This search looks for the pressure that brings the lattice parameter c of Si3Ge5 (P3m1) to 12.93 Å within 0.01 Å, using MACE with MACE-MPA-0. The settings available for a run are 0, 0.5, 1, 1.5 and 2 GPa, and nothing in between.

The first run, at 0 GPa, gives 13.03 Å. Running 0.5 GPa next gives 13.00 Å. This setting was chosen because the value was too high and pressure usually shortens the lattice parameters. Drawing a straight line through the last two points puts the target near 1.67 GPa. We run at 1.5 GPa, the closest setting we can use, and get 12.95 Å. From the last two runs, a linear estimate lands at about 1.90 GPa. The closest setting we have is 2 GPa. There the value is 12.92 Å. That is close enough to 12.93 Å, and the search ends after four runs.